For ZrTiPb2O6 (I4/m), the mean nearest-neighbour distance should be 2.097 Å, within 0.001 Å. Which biaxial strain in the (001) plane gives this? PBEsol calculations in VASP 6.6.1 are used to find out. We can run the calculation at -1.6, -0.8, 0, +0.8 and +1.6 % only.

The first run is at 0 %. It gives 2.111 Å. The result is too high. Recall that stretching a crystal usually moves its atoms apart. We therefore try -0.8 % and get 2.103 Å. From the last two runs, a straight line puts the target at about -1.40 %. The nearest setting is -1.6 %. There we get 2.097 Å. The result is close enough to 2.097 Å. The search ends after three runs.

The table below lists all runs in the order in which they were made.

| strain (%) | mean nearest-neighbour distance (Å) |
|---|---|
| 0 | 2.111 |
| -0.8 | 2.103 |
| -1.6 | 2.097 |